**Density across crystals of space group C2/c: a targeted search**

This experiment searches 12 crystals of space group C2/c for a density of 4.72 g/cm³, with a tolerance of 0.20 g/cm³. The density of each candidate is obtained separately with PBE in Quantum ESPRESSO. The mean atomic mass of each candidate is already known and is listed below.

```
candidate	mean atomic mass (u)
MgP2O6	20.25
Cu2PbO2	73.26
Zn3Sb2O8	43.67
Zn3As2O8	36.46
MgSiO3	20.08
Zn3P2O8	29.70
BaS2	67.15
Li2ZrO3	25.52
Ta3WC4	96.84
NaMgBO3	17.68
Li2PbO2	50.62
Na2PbO2	57.04
```

Earlier work on crystals of space group C2/c shows that a higher mean atomic mass is mostly found together with a higher density, and this is used to direct the search.

The first candidate is Zn3P2O8, and its density comes out at 3.59 g/cm³. The result falls short of the target. The next candidate therefore has a higher mean atomic mass: Zn3As2O8 (36.46 u), which gives 4.06 g/cm³. A straight line through the last two results puts the target at a mean atomic mass of about 45.95 u. Of the remaining candidates, Zn3Sb2O8 (43.67 u) comes nearest, and it gives 4.55 g/cm³. This crystal is therefore the one sought, and no further candidates are examined.